### Selecting among crystals that contain hydrogen a crystal with a prescribed Young's modulus

Using MACE-MPA-0 in MACE 0.3.16, the Young's modulus is calculated for one candidate after another, in order to find which of 9 crystals that contain hydrogen reaches 43.03 GPa within 6.00 GPa. The volume per atom of each candidate is known from earlier calculations and is listed below.

```
candidate   structure  volume per atom (Å³)
LaY7H8O8         P4mm                 12.91
YGaH2O4            Pm                 10.03
VH2          fluorite                  6.23
TiInH2O4           Pm                  9.74
Ca2MgNi3H9      P-3m1                  8.42
CrInH2O4           Pm                  9.25
CsRbKScH6       F-43m                 19.93
BaH2             Pnma                 18.34
HfFeH2           Cmmm                  8.75
```

The choice is guided by earlier results for crystals that contain hydrogen: where the volume per atom is larger, the Young's modulus mostly takes a smaller value. Starting with CrInH2O4, the calculated Young's modulus is 196.17 GPa. The value is too high. Taking CsRbKScH6 next, whose volume per atom is 19.93 Å³ and thus larger, gives 29.63 GPa. The last two results suggest, by a linear estimate, a volume per atom of about 19.07 Å³. BaH2 is closest among those left, at 18.34 Å³. It yields 43.72 GPa. As this agrees with the target value of 43.03 GPa within the tolerance, this crystal is the one sought.